Here the target is a phonon-limited hole mobility at 300 K normal to the strained plane of 79.29 cm²/(V s) for BeS (zinc blende), within 3.00 cm²/(V s), and the quantity we vary is the biaxial strain in the (110) plane. Calculations are done with r2SCAN in VASP 6.6.1. The mobility also draws on other calculations: HSE06 bands from VASP, and GGA electron–phonon couplings from Quantum ESPRESSO. Keep in mind that calculations are available only at -1.5, -0.75, 0, +0.75 and +1.5 %, so the answer has to be one of these settings.

A first run at 0 % gives 136.73 cm²/(V s). This is too high, and one run does not tell us which way to go. A second run at -1.5 % gives 80.91 cm²/(V s). The target is met within the tolerance, and the search is complete.